Among 10 crystals of three elements, one with a Young's modulus of 34.85 GPa, within 7.00 GPa, is wanted. The calculations are done with PET-OMAD-S in UPET, candidate by candidate. We start from the volume per atom of each candidate, which earlier calculations have already provided:

| candidate | structure | volume per atom (Å³) |
|---|---|---|
| Al2AsP | P4/mmm | 17.0 |
| AlB3P4 | P-43m | 13.7 |
| GaIr2Pb | P-6m2 | 18.5 |
| LiLa2Ag3 | R-3m | 22.0 |
| Mg4PCl5 | P-62m | 24.1 |
| TaCuRu2 | Heusler | 13.9 |
| Ga3AlAs4 | P-43m | 22.8 |
| Ta3MoS6 | R3 | 17.0 |
| CsScSe2 | R-3m | 28.0 |
| RbKF2 | P4/mmm | 20.6 |

Earlier results for crystals of three elements show that those with a larger volume per atom mostly have a lower Young's modulus. We use this to guide the choice of the next candidate.

1. A first calculation for LiLa2Ag3 gives 83.13 GPa.
2. That is too high. Moving to a larger volume per atom, we take Mg4PCl5, whose volume per atom is 24.1 Å³. Its result is 30.67 GPa.

This crystal is the one we were looking for, so the search ends after two runs.